Calculations with PBEsol, run in VASP, were set up to find the strain along [0001] under uniaxial stress at which the volume per atom of Ni4CuAgSn2 (R-3m) reached 13.529 Å³, give or take 0.007 Å³. Only a fixed set of settings was available for the simulations: 0, +0.75, +1.5 and +2.25 %.

The initial run was made at +2.25 % and gave 13.621 Å³. The value so far was too high. Since stretching a crystal usually gives it more volume, the next run used +0.75 %, which gave 13.528 Å³. This matched 13.529 Å³ closely enough, and the search was complete. An interpolation between the runs put the exact value of 13.529 Å³ at about +0.766 %.